For AlS (P6_3/mmc), we search for the pressure that gives a lattice parameter a of 3.515 Å within 0.004 Å. The runs use r2SCAN+rVV10 in the unnamed code. Calculations are available only at 0, 1.5, 3 and 6 GPa.

We start at 0 GPa. This gives 3.563 Å. The value so far is too high. Since pressure usually shortens the lattice parameters, the next run uses 1.5 GPa. It gives 3.539 Å.

A linear estimate from the last two runs gives about 3.0 GPa. We run at 3 GPa, the closest setting, and obtain 3.517 Å. This value is close enough to 3.515 Å. The search is complete after three runs.